**Picking one of the crystals of space group I-4m2 by its longitudinal speed of sound**

Goal: a longitudinal speed of sound of 4.60 km/s, within 0.20 km/s, among 13 crystals of space group I-4m2. Method: PBEsol in VASP, applied to one candidate after another. Earlier calculations give the volume per atom of each candidate. The table lists these values.

| candidate | volume per atom (Å³) |
|---|---|
| Si2Ge | 20.992 |
| In3SbN2 | 20.719 |
| Ga2BP3 | 16.963 |
| TiPtRuSi2 | 14.932 |
| Ga2InBi2As | 30.394 |
| Al4GaAs3N2 | 17.164 |
| In3SbAs2 | 30.335 |
| TiNiRuSi2 | 13.700 |
| GaIn2Bi2P | 31.349 |
| Ga4InAs5 | 23.734 |
| ZrHf2TiN4 | 11.036 |
| In3SbP2 | 28.279 |
| Y2VAsO8 | 13.125 |

For crystals of space group I-4m2, volume per atom and longitudinal speed of sound tend to move in opposite directions. A larger volume per atom mostly means a lower longitudinal speed of sound. This trend steers the search. We start with In3SbP2. The result is 4.20 km/s. Below the target, so we move to a smaller volume per atom. Si2Ge (20.992 Å³) yields 6.93 km/s. The last result is too high. So the next candidate has a larger volume per atom: Ga4InAs5, at 23.734 Å³. It gives 4.67 km/s. This crystal is the one sought. The search took three runs.